For Ce2SiSnO8 (I-4m2), the biaxial strain in the (110) plane giving a maximum zone-centre phonon frequency without LO shift of 800.94 cm⁻¹ within 2.00 cm⁻¹ is located with SevenNet-0 calculations in SevenNet. Calculations are available only at -2, -1, 0, +1 and +2 %.

The first run, at 0 %, gives 821.28 cm⁻¹. The result is above the target. To find the direction, a second run is made at -2 %, which gives 840.16 cm⁻¹.

From a straight line through the last two results, the target lies at about +2.2 %. We run at +2 %, the nearest setting available, and obtain 801.32 cm⁻¹. This is within tolerance of the target, and the search ends.

All runs described above are listed below in the order in which they were performed.

| strain (%) | max. phonon at Γ, no LO shift (cm⁻¹) |
|---|---|
| 0 | 821.28 |
| -2 | 840.16 |
| 2 | 801.32 |